Which of 15 crystals of three elements has a minimum direct gap of 1.8 eV, within 0.2 eV? To find out, we calculate the minimum direct gap of one candidate after another with LAK in VASP. For each candidate, the formation energy is already known from previous calculations. The values are:

| candidate | formation energy (eV/atom) |
|---|---|
| CsSrF3 (R-3c) | −3.7634 |
| SrZrO3 (R3m) | −3.6149 |
| ZnGe2O3 (C2/m) | −1.3127 |
| InAlN2 (R-3m) | −0.4853 |
| Al4As3P (Pmm2) | −0.6250 |
| ScAl3N4 (Cm) | −1.5874 |
| TaAlO4 (Cmmm) | −3.2364 |
| In3As2P (I-4m2) | −0.4555 |
| ZrHfO4 (R-3m) | −3.8053 |
| MgHf2O5 (Cmcm) | −3.7016 |
| Si4Ge3Sn (Pmm2) | 0.0834 |
| LaNbO4 (P-4m2) | −3.0993 |
| SrHfS3 (cubic perovskite) | −1.9716 |
| ScAsO4 (Cmmm) | −2.3942 |
| GaAl3N4 (P-43m) | −1.3633 |

Among crystals of three elements, a higher formation energy has mostly gone together with a smaller minimum direct gap in earlier results. The search uses this as a guide.

The search begins with LaNbO4. Its calculated minimum direct gap is 2.4 eV.

Since the value is too high, the next candidate is ScAsO4, with a higher formation energy of −2.3942 eV/atom. Its result is 1.6 eV.

Since this is within the tolerance of the target, no further crystals need to be examined.